Sought: the strain along a shortest lattice vector under uniaxial stress that brings the band gap of InSe (single layer) to 1.63 eV, within 0.02 eV. Each run uses PBEsol in GPAW 26.7.0. Only the settings 0, +1, +2 and +4 % are available for calculation, and no values in between can be run.

A first run at +4 % yields 1.38 eV. The search began at the limit of the available settings, and the result there was too low. With only one direction left open, the next run took +1 % and returned 1.64 eV. Since the result is within the tolerance, the search ends. Interpolating between the runs places exactly 1.63 eV near +1.12 %.